Our question is which of 8 crystals of space group P3m1 that contain sulfur has an effective hole mass of 0.525 mₑ, allowing a tolerance of 0.007 mₑ. We calculate the effective hole mass with LAK in VASP, one candidate after another. Before these calculations, the crystal structures had already been relaxed with a different method, PBEsol.

The band gap of each candidate is already known from earlier calculations, and the table below lists it.

| candidate | band gap (eV) |
|---|---|
| Zn3Cd3Se5S | 1.559 |
| Zn6TeS5 | 1.000 |
| MgZn3TeS3 | 1.129 |
| MgCd5SeS5 | 1.880 |
| Zn3Be3Se5S | 3.165 |
| Cd6TeS5 | 0.324 |
| ZnCd5SeS5 | 1.664 |
| Cd5HgSeS5 | 1.173 |

For crystals of space group P3m1 that contain sulfur, earlier results suggest that a larger band gap usually goes together with a larger effective hole mass. This gives us a useful hint about which candidate to try next.

For ZnCd5SeS5, the first candidate, the result is 0.510 mₑ. To bring the value up toward the target, we pick a crystal with a larger band gap, namely MgCd5SeS5 with 1.880 eV. It yields 0.525 mₑ. So this is the crystal we were looking for, with a result close enough to 0.525 mₑ. The search took two runs.